The question addressed is which biaxial strain in the (0001) plane gives Ga7InSe8 (P3m1) a density of 5.387 g/cm³ to within 0.020 g/cm³. The answer comes from a series of PBE+D3(BJ) calculations in Quantum ESPRESSO. The available settings are -4.5, -3, -1.5 and 0 %, and runs at any other setting are not possible.

The initial run is made at 0 % and returns 5.115 g/cm³. The latest result is too low. The next setting is taken from the side indicated by the fact that stretching a crystal usually lowers its density, so the search proceeds to -3 %, where the value is 5.338 g/cm³. Continuing in the same direction, which proved correct but insufficient, the run at -4.5 % yields 5.460 g/cm³. No available setting meets the tolerance. The target of 5.387 g/cm³ lies between the results of the neighbouring settings -4.5 % and -3 %, but both miss it by too much. Of the two, -3 % comes closest with 5.338 g/cm³, and linear interpolation places the target at roughly -3.6 %.